## Density among crystals of three elements

We look for a density of 7.208 g/cm³, within 0.300 g/cm³, among 15 crystals of three elements. Each candidate gets its own PET-MAD-S 1.6 calculation in UPET.

The table lists the mean atomic mass of each candidate, which is already known:

```
candidate  structure  mean atomic mass (u)
CsW2O6         Fd-3m                    66
Mg2SeS          C2/c                    40
Zr3HfN4       P4/mmm                    64
TaNbN2         P-3m1                    75
NaAgBr2         R-3m                    73
Al5GaP6         P3m1                    33
Zn3HgTe4        P3m1                   113
GaB3P4         P-43m                    28
BeSnAs2        I-42d                    69
ZrTi3Si4          Cc                    43
TaAlO4         I-4m2                    45
Zr4As4C       I4/mmm                    75
La4BiSb         I4mm                   148
Cd4Te3S        P-43m                   108
Au2PdBi       P4/mmm                   177
```

Earlier results for crystals of three elements show that a higher mean atomic mass mostly goes with a higher density. This guides the choice among these candidates. Au2PdBi is calculated first and gives 15.121 g/cm³. Since the result is too high, the next choice is Zr4As4C, with a lower mean atomic mass of 75 u. The calculation gives 4.762 g/cm³. Drawing a straight line through the last two points gives a mean atomic mass near 99 u. Cd4Te3S, at 108 u, is the nearest remaining choice. It yields 5.506 g/cm³. The value falls short. A higher mean atomic mass should help, so Zn3HgTe4 (113 u) is next. It gives 6.238 g/cm³. This is too low. The next candidate should have a higher mean atomic mass. La4BiSb, at 148 u, gives 7.333 g/cm³. Its result lies within the tolerance of the target value, 7.208 g/cm³. This crystal is the one sought.